## Search over the biaxial strain in the (0001) plane for a specified strain normal to the plane in AlCu2Ag2 (R3m)

Target: a strain normal to the plane of -1.56 % for AlCu2Ag2 (R3m), within 0.20 %. The setting varied is biaxial strain in the (0001) plane, and each run is carried out with EAM in LAMMPS 22 Jul 2025. No intermediate settings are available, as runs are limited to -1.6, -0.8, +0.8 and +1.6 %.

Starting at -1.6 % gives a value of 1.59 %. At this point the result is too high. It is known that a crystal that is stretched in a plane usually gets thinner across it, so the search moves to -0.8 %, obtaining 0.80 %. A linear estimate from the last two results puts the target at roughly +1.59 %, so the next run is at +1.6 %. It gives -1.58 %. This meets the target of -1.56 % within the tolerance, which concludes the search.